I ran optB88-vdW in SIESTA 5.4.2 to find the share of Cd replaced by Zn at which CdO (rock salt) reaches a longitudinal speed of sound of 5.688 km/s. The tolerance was 0.050 km/s. The runs are limited to 0, 25, 50, 75 and 100 %.

I started at 75 %. That gives 6.054 km/s. This is too high. I needed a second point to see the direction. At 50 % I get 5.662 km/s. That is close enough to the target of 5.688 km/s, and I stopped there.